Al2GaInO6 (R3): biaxial strain in the (0001) plane required for a given minimum direct gap

The biaxial strain in the (0001) plane is sought at which Al2GaInO6 (R3) has a minimum direct gap of 2.733 eV (tolerance 0.030 eV). Runs are done with PBE in Quantum ESPRESSO. Only -1.2, 0, +1.2 and +2.4 % are available as settings for the runs.

The initial calculation is made at 0 % and returns 3.152 eV. The value exceeds the target. To establish which way to go, a run at +1.2 % follows. It gives 2.972 eV.

A straight line through the last two runs reaches the target at about +2.8 %. The nearest available setting, +2.4 %, gives 2.728 eV. The search ends here, since the result is close enough to the target. Total: three runs.